### Which of the sheets that contain tellurium has the wanted minimum direct gap

I search 10 sheets that contain tellurium for a minimum direct gap of 0.5 eV, within 0.1 eV. Each candidate gets its own rev-vdW-DF2 calculation in CP2K. Earlier calculations give the mean nearest-neighbour distance for each candidate, listed below.

```
candidate	form	mean nearest-neighbour distance (Å)
WTeS	single layer	2.54
In2BiSbTe3Se3	single layer	2.81
MoTeS	single layer	2.54
Bi2TeSe2	3 layers	3.00
WMoTe3S	2 layers	2.59
WTeSe	3 layers	2.63
WTe2	parallel, Te over a hollow	2.76
BiSbAs2Te3Se3	single layer	2.80
W2Te3S	2 layers	2.58
MoTeSe	single layer	2.61
```

Earlier results for sheets that contain tellurium show that those with a larger mean nearest-neighbour distance mostly have a smaller minimum direct gap, and I use that to guide the choice. I start with BiSbAs2Te3Se3, which gives 0.8 eV. The value is too high. Next is Bi2TeSe2, with a larger mean nearest-neighbour distance of 3.00 Å, and it gives 0.5 eV. This lies within the tolerance, so the search ends with this crystal after two runs.